At which thickness of a film with (11-20) faces does the band gap of AgHF2 (R-3m) come to 1.82 eV, within 0.04 eV? This is answered with calculations using PBEsol in SIESTA 5.4.2. The choice is limited to 3.7, 5.5, 7.4 and 9.2 Å, because runs were possible only at these settings.

The search begins at 7.4 Å, and the result there is 1.99 eV. This is too high, and one run does not show which way to go, so a second run is made at 3.7 Å. It gives 2.71 eV. The last step went the wrong way, so the next run is at 9.2 Å, on the other side. It gives 1.84 eV. This meets the target within the tolerance, which ended the search.